Using PBEsol in VASP, we go through 14 crystals with the Heusler structure that contain gold one at a time, looking for a mean nearest-neighbour distance of 2.653 Å within 0.020 Å. The mean atomic mass is already known for every candidate, as listed below.

| candidate | mean atomic mass (u) |
|---|---|
| CuAu2Bi | 166.62 |
| Ni2AuSb | 109.03 |
| CdAg2Au | 131.28 |
| HfAu2Sn | 172.78 |
| Ni2AuSi | 85.61 |
| LaInAu2 | 161.92 |
| Mg2AgAu | 88.36 |
| MgZn2Au | 88.01 |
| Ba2AuP | 125.65 |
| TiNi2Au | 90.56 |
| Li2AgAu | 79.68 |
| AuPd2Ge | 120.61 |
| GaCuAu2 | 131.80 |
| TiInAu2 | 139.16 |

Among crystals with the Heusler structure that contain gold, a higher mean atomic mass mostly goes with a larger mean nearest-neighbour distance, according to earlier results. That helps us pick the next candidate.

Our first calculation, for Ni2AuSi, gives 2.525 Å. Since the result is below the target, we pick Ni2AuSb, with a higher mean atomic mass of 109.03 u. Result: 2.659 Å. That is within the tolerance, so the search is over.